Screening crystals of space group Pm that contain tin by volume per atom

Among 15 crystals of space group Pm that contain tin, we look for a volume per atom of 23.05 Å³ within 0.50 Å³, running PBEsol calculations in VASP 6.6.1 for one candidate at a time.

Each candidate comes with a known mean atomic mass, listed below.

```
candidate    mean atomic mass (u)
Si8GeSnC6                    30.5
Zn3Pt3Sn2                   127.3
NiCu4AgSn2                   82.3
Ge3Sn4C                      88.1
Cd3Pt3Sn2                   145.0
Au3Pd5Sn8                   129.5
CuAg3Au2Sn2                 127.3
In3Ag3Sn2                   113.2
Ag2PdSn                     110.2
TiSi2SnO8                    29.2
SiGeSnPb                    106.7
Nb2SnPb3O9                   71.3
Ni3CuAg2Sn2                  86.6
MgScGaSnN4                   39.2
Hg3Pt3Sn2                   178.1
```

Earlier results for crystals of space group Pm that contain tin show that those with a higher mean atomic mass mostly have a larger volume per atom, and this guides the choice.

1. For Si8GeSnC6, the first candidate, we get 12.66 Å³.
2. We are below the target and move to a higher mean atomic mass: In3Ag3Sn2, at 113.2 u, yields 22.83 Å³.

This is the crystal in question, and the search ends after two runs.